## A crystal of specified mean nearest-neighbour distance from crystals of three elements

Target: a mean nearest-neighbour distance of 2.023 Å within 0.030 Å, among 12 crystals of three elements. Each candidate is calculated in turn with PET-OMAD-S in UPET. The candidates, with their known mean atomic mass:

| candidate | structure | mean atomic mass (u) |
|---|---|---|
| La3InN | Pm-3m | 109 |
| CdPtF6 | R-3 | 53 |
| PtIrSi2 | P2_1/m | 111 |
| ZnCdO2 | Cm | 52 |
| CdCu2Ag | P4/mmm | 87 |
| SnPb2C | P-4m2 | 136 |
| LaPd2Pb | P4/mmm | 140 |
| SnPb3O8 | Immm | 72 |
| NbCu3Te4 | P-43m | 99 |
| TaInS2 | P-6m2 | 90 |
| ZrTaSi | P4/nmm | 100 |
| Al7SbAs6 | R3m | 54 |

For crystals of three elements, earlier results link a higher mean atomic mass mostly to a larger mean nearest-neighbour distance. The search uses this to choose candidates.

Al7SbAs6 comes first and gives 2.470 Å. Since the value is too high, the search moves to a lower mean atomic mass: ZnCdO2 (52 u), giving 2.021 Å. The result is within the tolerance, and this crystal is the one sought.